Which of 16 crystals that contain gallium has a minimum direct gap of 3.5 eV, within 0.1 eV? We calculate the minimum direct gap with HSE06@PBE in GPAW, one candidate at a time. The structures come from an earlier relaxation with r2SCAN.

The mean atomic mass is known for all candidates. The table collects it.

| candidate | structure | mean atomic mass (u) |
|---|---|---|
| YGaIn2N4 | Pm | 56 |
| Ga8As5P3 | P2 | 64 |
| Al2GaB3N6 | P31m | 20 |
| Mg2GaIn3O8 | R-3m | 42 |
| GaInS3 | R3c | 56 |
| MgZnGa4O8 | F-43m | 35 |
| AlGa2SbAs2 | Cm | 73 |
| Ga6SbAs5 | P31m | 76 |
| AlGa2N3 | Imm2 | 35 |
| GaInP2 | R3m | 62 |
| Al2Ga3InP6 | P3m1 | 47 |
| Al4Ga2As3P3 | Pm | 47 |
| GaInO3 | R3m | 47 |
| Cs2AlGaS4 | C2 | 61 |
| Al3Ga2InN6 | P31m | 35 |
| YAlGa2N4 | I-4 | 39 |

Earlier results for crystals that contain gallium show that those with a higher mean atomic mass mostly have a smaller minimum direct gap. We use this to guide the choice.

For AlGa2SbAs2, our first candidate, the minimum direct gap is 1.3 eV. Too low. A lower mean atomic mass should help, so we try Al4Ga2As3P3 (47 u) and get 2.1 eV. That is too low, so we turn to a crystal with a lower mean atomic mass: AlGa2N3, with 35 u. It gives 3.8 eV. The value is too high. Next comes YAlGa2N4, whose mean atomic mass of 39 u is higher, and it gives 3.7 eV. Since the value lies above the target, we move to a higher mean atomic mass and take Mg2GaIn3O8, at 42 u. It yields 3.5 eV. Mg2GaIn3O8 gives 3.5 eV, which meets the target of 3.5 eV.